Searching among crystals that contain indium for a particular effective electron mass

The task: find among 11 crystals that contain indium one whose effective electron mass is 0.071 mₑ, within 0.010 mₑ. I worked through the candidates one at a time with BLYP in Quantum ESPRESSO. Before these calculations, I had relaxed the crystal structures with PBEsol. Here is the band gap of each candidate, as found in earlier calculations.

| candidate | band gap (eV) |
|---|---|
| ScAl2In3N6 (Cm) | 1.32 |
| Al2GaInN4 (P3m1) | 1.38 |
| Sc3Al2InN6 (P3m1) | 2.18 |
| In2CdS4 (spinel) | 1.20 |
| Y3Al2InN6 (P3m1) | 1.51 |
| ScInN2 (R-3m) | 1.99 |
| Al2Ga3InN6 (P3m1) | 1.15 |
| ScIn3B2N6 (Cm) | 0.61 |
| MgIn2S4 (spinel) | 1.83 |
| ScGa2In3N6 (Cm) | 0.90 |
| Al3In3SbAs4P (Cm) | 0.72 |

Earlier results offer a useful hint for crystals that contain indium. Those with a larger band gap mostly also have a larger effective electron mass, so I chose with that in mind.

1. The search opens with In2CdS4, whose effective electron mass turns out to be 0.114 mₑ.
2. The value is too high, so the next candidate has a smaller band gap: Al2Ga3InN6, at 1.15 eV, giving 0.219 mₑ.
3. With Al2Ga3InN6, the value went the wrong way despite the rule of thumb. Clearly the band gap is not the whole story, and the search continues. Since the value is too high, I chose Al3In3SbAs4P, with a band gap of 0.72 eV, which is smaller. The result is 0.074 mₑ.

This is the crystal I was looking for, and the search ends after three runs.